Which of 10 films that contain lead has a minimum direct gap of 1.15 eV, within 0.06 eV? We calculate the minimum direct gap candidate by candidate with PBEsol in CP2K. The following table gives the mean nearest-neighbour distance of the candidates, as obtained in earlier calculations.

| candidate | crystal structure | film | mean nearest-neighbour distance (Å) |
|---|---|---|---|
| Sr3Pb2S5(001) | – | 15 Å, Pb at the surface | 2.89 |
| BaSn2PbS4(010) | – | 12 Å, Pb at the surface | 2.69 |
| GePbTe2(100) | – | 12 Å, Pb at the surface | 3.01 |
| SnPbSeS(11-20) | R3m | 4.3 Å | 2.71 |
| Pb4TeSe2S(100) | C2/m | 14.2 Å | 2.88 |
| BaSnPbO4(001) | – | 13 Å, Pb at the surface | 2.26 |
| PbS(001) | rock salt | 12.0 Å | 2.78 |
| CdPbSe2(10-10) | P6_3mc | 11.0 Å | 2.71 |
| PbF2(001) | – | 8 Å, Pb at the surface | 2.41 |
| PbTe(001) | rock salt | 6.6 Å | 3.03 |

Among films that contain lead, a larger mean nearest-neighbour distance has mostly gone together with a smaller minimum direct gap in earlier results, and the search makes use of this.

The first candidate is PbTe(001), and its minimum direct gap comes out as 1.03 eV. This is too low, so we take a crystal with a smaller mean nearest-neighbour distance next: GePbTe2(100), whose mean nearest-neighbour distance is 3.01 Å. It gives 0.49 eV. With GePbTe2(100) we move away from the target despite its mean nearest-neighbour distance. We keep searching. Since the result is too low, we go to a smaller mean nearest-neighbour distance: Pb4TeSe2S(100), at 2.88 Å, gives 1.01 eV. Since the result is too low, we go to a smaller mean nearest-neighbour distance: PbS(001), at 2.78 Å, gives 1.16 eV. With its value inside the tolerance around the target of 1.15 eV, this crystal completes the search after four runs.